For LaMnSbO (P4/nmm), which pressure brings the minimum direct gap to 0.93 eV? We accept a result within 0.01 eV. Calculations are done with r2SCAN, using VASP. Only 0, 2, 4 and 6 GPa can be used as settings.

We start at 0 GPa. The result is 1.05 eV. The first run used the setting at one end of the range, and its value came out too high. Only settings on one side remain, so 4 GPa is next. It gives 0.97 eV.

Draw a straight line through the last two points. It hits the target near 6.0 GPa. The next run is at 6 GPa and gives 0.93 eV. Close enough. The search stops after three runs.